The question addressed here is what pressure gives Cu (hcp) a density of 8.95 g/cm³, to within 0.03 g/cm³. Each step is a calculation with EAM, carried out in LAMMPS. The available settings are limited to 0, 3, 6 and 9 GPa.

A first calculation at 0 GPa returns 8.76 g/cm³. It is known that pressure raises the density. As the value at this point was too low, 6 GPa was chosen next and returned 9.11 g/cm³. Drawing a straight line through the last two results puts the target near 3.3 GPa. At 3 GPa, the nearest setting available, the value is 8.94 g/cm³. That lies close enough to 8.95 g/cm³, and the search stops after three runs.